For WMoSe4 (P-6m2), the aim is a minimum direct gap of 1.769 eV, within 0.030 eV, and the quantity to be varied is the biaxial strain in the (0001) plane. The calculations were carried out at the HSE06 level in PySCF. The geometries used here are those obtained from an earlier relaxation with PBE+D3(BJ). Calculations are, however, available only at 0, +1.2, +2.4 and +3.6 %, so the answer must be drawn from these settings alone.

A first calculation at +3.6 % produces 1.451 eV. At the extreme setting tried first, the value came out too low. This leaves only the settings on one side of it, and of these +1.2 % is the next to be tried, yielding 1.696 eV. On a linear estimate, the target should be met at approximately +0.5 %. The closest setting on offer is 0 %, and there the result is 1.834 eV. Thus no available setting reproduces the target of 1.769 eV to within the tolerance. It lies between the values obtained for the adjacent settings 0 % and +1.2 %. The closer is 0 %, with 1.834 eV, and interpolating in a straight line between the two gives about +0.6 %.

For reference, every run is gathered in the following table, arranged in the order in which it was made.

| strain (%) | minimum direct gap (eV) |
|---|---|
| 3.6 | 1.451 |
| 1.2 | 1.696 |
| 0 | 1.834 |